This search looks for the biaxial strain in the (001) plane at which the in-plane stress of HfO2 (Pca2_1) equals 7.0 GPa within 0.7 GPa. Each run is a PBEsol calculation in Quantum ESPRESSO 7.5. Runs are possible at -1.5, -0.75, +0.75 and +1.5 %, and at no settings outside this list.

My first run is at +0.75 % and gives 3.5 GPa. The value so far is too low. Since more stretching needs more tensile stress, I moved to +1.5 %, which gave 6.7 GPa. This result is close enough to the target of 7.0 GPa, and I end the search after two runs.